**Setting the volume per atom of AlB3N4 (Imm2) by pressure**

At what pressure does the volume per atom of AlB3N4 (Imm2) come to 9.29 Å³, to within 0.02 Å³? I looked for it with MACE-MPA-0+D3(BJ), run in MACE 0.3.16. At the moment the only settings I can compute are 0, 0.5, 1 and 2 GPa.

Starting at 0 GPa, I got 9.42 Å³. The current value is too high. The relevant fact here is that pressure lowers the volume per atom. Following it, the next setting is 1 GPa. That run gives 9.20 Å³. From the last two runs, a linear estimate gives about 0.59 GPa. The closest available choice is 0.5 GPa. The result there is 9.30 Å³. This is close enough to 9.29 Å³. The search ends after three runs.